This example searches among 15 crystals that contain palladium. The goal is a volume per atom of 12.1 Å³, within 0.1 Å³. Each run calculates one candidate with MEAM in LAMMPS. The table lists the known mean atomic mass of each candidate.

```
candidate,structure,mean atomic mass (u)
CuPd3,I4/mmm,95.70
Ni5Pd3,I4/mmm,76.59
Ni2Pd,P6_3/mmc,74.60
Co5Pd3,P-6m2,76.74
CuPd,CsCl type,84.98
CoPd,CsCl type,82.68
Ni3Pd,P6_3/mmc,70.62
FePd,NiAs type,81.13
FePd3,Pmmn,93.78
NiPd,P-6m2,82.56
Ni3Pd,C2/m,70.62
Ti2Pd3,Cmcm,83.00
Co5Pd3,C2/m,76.74
CoPd,R-3m,82.68
TiPd,R-3m,77.14
```

Earlier results for crystals that contain palladium show that those with a higher mean atomic mass mostly have a larger volume per atom. We use this to choose the next candidate.

Start with Co5Pd3 (P-6m2). Its volume per atom is 12.6 Å³. The value is above the target. The next candidate should have a lower mean atomic mass. We take Ni2Pd, whose mean atomic mass is 74.60 u. The result is 12.8 Å³. The value for Ni2Pd went away from the target. The mean atomic mass is clearly not the only factor. The search continues. We are too high. A crystal with a lower mean atomic mass should help. Ni3Pd (P6_3/mmc) has 70.62 u and gives 12.1 Å³. This crystal is the one we were looking for.